### Matching a target mean nearest-neighbour distance in Hf3CN2 (P2_1/m) by varying the biaxial strain in the (001) plane

The task is set for Hf3CN2 (P2_1/m). At which biaxial strain in the (001) plane does its mean nearest-neighbour distance come to 2.236 Å, within 0.002 Å? Calculations with PET-OMAD-S in UPET are used to answer this. The runs are limited to -2, -1, 0, +1 and +2 %.

The first run is made at 0 %. It gives 2.245 Å. The present value is too high. The side to search is set by a known relation: stretching a crystal usually moves its atoms apart. Accordingly -1 % is used. It yields 2.237 Å. With this, the tolerance is met after two runs. No further runs are made.